### Screening crystals of space group Pc for a target formation energy

Of 10 crystals of space group Pc, the aim was to identify one with a formation energy of -1.591 eV/atom, to within 0.090 eV/atom. The formation energy was obtained with r2SCAN in the unnamed code, candidate by candidate.

For all candidates, the mean atomic mass had already been established. It is listed below.

```
candidate	mean atomic mass (u)
Si3Ge3Sn2	67
Cd2Sn2AsP3	79
YIn3O6	53
TaNbN2	75
ZrHfO4	56
La2ZnAg2Sn	113
TaBiP4O10	42
GeSnO4	43
TaSbP4O10	37
TaAsP4O10	34
```

The choice was guided by earlier results for crystals of space group Pc, in which a higher mean atomic mass mostly went with a higher formation energy.

Starting with TaSbP4O10, the formation energy was found to be -1.791 eV/atom. This was too low, so a crystal with a higher mean atomic mass was tried next: TaBiP4O10, with a mean atomic mass of 42 u. It gave -1.798 eV/atom. The calculation for TaBiP4O10 did not follow the rule of thumb and led away from the target, so the mean atomic mass was not the only factor. Further candidates were then tried. To bring the value up, the search moved to a higher mean atomic mass: GeSnO4, with 43 u, gave -1.585 eV/atom. The calculation for GeSnO4 gave -1.585 eV/atom, which met the target of -1.591 eV/atom after three runs.